We look for the strain along [100] under uniaxial stress that brings the transverse strain of Ge2SiN4 (P2_1/m) to -0.26 %, within 0.06 %, calculating each setting with PBEsol in VASP. The settings available for the runs are -2, -1, +1 and +2 %, and no others.

Run one is at -1 %. It gives 0.29 %. The value so far is too high. Since a crystal that is stretched in one direction usually shrinks across it, we move to +1 %, which gives -0.29 %.

That is within the tolerance, and the search ends after two runs. If exactly -0.26 % were needed, interpolation between the runs points to about +0.90 %.